Adjusting the pressure to reach a wanted density in LiNbS2 (P6_3/mmc)

Our target is a density of 4.471 g/cm³ for LiNbS2 (P6_3/mmc), with a tolerance of 0.020 g/cm³. The quantity to vary is the pressure. Calculations are done with PBE in VASP 6.6.1. Only the settings 0, 2, 4 and 8 GPa are available for the calculations.

A first calculation at 0 GPa yields 4.285 g/cm³. Physics helps here: pressure raises the density. The current value is too low. So we move to 2 GPa. Its result is 4.387 g/cm³. The linear estimate is 3.6 GPa. Of the available settings, 4 GPa is nearest. It yields 4.482 g/cm³. The result agrees with the target 4.471 g/cm³ within the tolerance. We stop after three runs.

All runs from this exercise are collected in the following table. The order is the order of calculation.

```
pressure (GPa)  density (g/cm³)
0                         4.285
2                         4.387
4                         4.482
```